Task: find the pressure at which Sr2CaTi3O9 (P4/mmm) has a lattice parameter a of 3.860 Å (tolerance 0.002 Å). Method: PBEsol, in VASP. Runs can be made only at 0, 1.5, 3, 4.5 and 6 GPa.

Run 1 (0 GPa): 3.879 Å.

The value so far is too high. Since pressure usually shortens the lattice parameters, the next setting is 3 GPa, on the side this indicates. It gives 3.859 Å. This is within the tolerance, and the search ends.